**Finding a crystal with a target maximum zone-centre phonon frequency without LO shift among elemental crystals**

Which of the 8 elemental crystals has a maximum zone-centre phonon frequency without LO shift within 7.00 cm⁻¹ of 125.69 cm⁻¹? I calculated the candidates in turn with AM05, using SIESTA. The volume per atom of each candidate is known from earlier calculations and is listed below.

```
candidate      volume per atom (Å³)
Cu (P6_3/mmc)                 11.16
Y (hcp)                       31.62
Si (diamond)                  20.25
Ge (P6_3/mmc)                 23.50
Rh (P6_3/mmc)                 13.53
Te (P3_221)                   33.34
Tl (hcp)                      29.64
Lu (hcp)                      27.60
```

The choice of the next candidate is guided by earlier results for elemental crystals, in which a larger volume per atom mostly coincided with a lower maximum zone-centre phonon frequency without LO shift.

The calculation for Tl, the first candidate, gives 85.91 cm⁻¹. Since the result is below the target, I chose a crystal with a smaller volume per atom, namely Lu (27.60 Å³), which gave 124.29 cm⁻¹. This crystal is accordingly the one that was being looked for, and no further candidates need to be examined.